### Searching crystals that contain yttrium for a target maximum zone-centre phonon frequency without LO shift

To find a crystal with a maximum zone-centre phonon frequency without LO shift of 190.78 cm⁻¹ (tolerance 20.00 cm⁻¹) among 11 crystals that contain yttrium, we calculated candidates individually with PBEsol in VASP 6.6.1. Earlier calculations provide the bulk modulus for every candidate, as given below.

```
candidate          bulk modulus (GPa)
YScP2 (P4/mmm)                   95.6
Y2O3 (P-3m1)                    151.4
Y3Mg2In (P-3m1)                  51.9
YRu2Ge2 (I4/mmm)                148.7
Lu2YF9 (P-3m1)                   93.6
YAl3 (Cu3Au type)                81.3
Y2ScInN4 (Cm)                   175.1
YNbO4 (P2_1)                    148.4
YAs (rock salt)                  82.9
Y3Sc2InN6 (P-3m1)               183.6
YAg2 (P6/mmm)                    76.8
```

Guided by earlier results for crystals that contain yttrium, candidates were chosen on the basis that a higher bulk modulus mostly goes with a higher maximum zone-centre phonon frequency without LO shift among them.

1. The first candidate, Y2ScInN4, gives a maximum zone-centre phonon frequency without LO shift of 585.09 cm⁻¹.
2. Next, YAs was chosen for its lower bulk modulus of 82.9 GPa, since the previous value was too high. It yields 189.37 cm⁻¹.

At 189.37 cm⁻¹, YAs satisfies the condition.